We seek the biaxial strain in the (001) plane at which Sr2ZrO4 (I4/mmm) attains a band gap of 5.009 eV, within 0.020 eV, using HSE06@PBE calculations in GPAW. All structures had been relaxed beforehand at the r2SCAN level. Calculations are, however, available only at 0, +0.8, +1.6 and +2.4 %, so the answer must be drawn from these settings alone.

A first calculation at 0 % produces 5.127 eV. +0.8 % is taken next, because the first run, made at the outermost setting, returned a value that was too high and so left only one direction open. The value at +0.8 % is 5.046 eV. The direction was correct and the distance insufficient. A run at +2.4 %, further along, gives 4.898 eV. Since +0.8 % and +2.4 % bracket the target, +1.6 %, lying between them, is tried next and yields 4.971 eV. Between the neighbouring settings +0.8 % and +1.6 % the result passes through the target of 5.009 eV, but neither setting brings it within the tolerance. The nearest result is that of +0.8 %, namely 5.046 eV. Interpolating linearly, the target would be reached at approximately +1.19 %.